Adjusting pressure to reach a chosen lattice parameter b in HfSeS (C2/m)

Question: at which pressure does the lattice parameter b of HfSeS (C2/m) reach 3.6020 Å, within 0.0050 Å? Calculations with PBE+D3(BJ) in VASP 6.6.1 are used to find out. Runs can be done only at 0, 1.5, 3, 4.5 and 6 GPa.

Starting at 0 GPa, the calculation gives 3.6564 Å. Pressure usually shortens the lattice parameters. With the value too high, that points to 3 GPa as the next setting. Result: 3.6046 Å. This meets the target of 3.6020 Å. Search ends.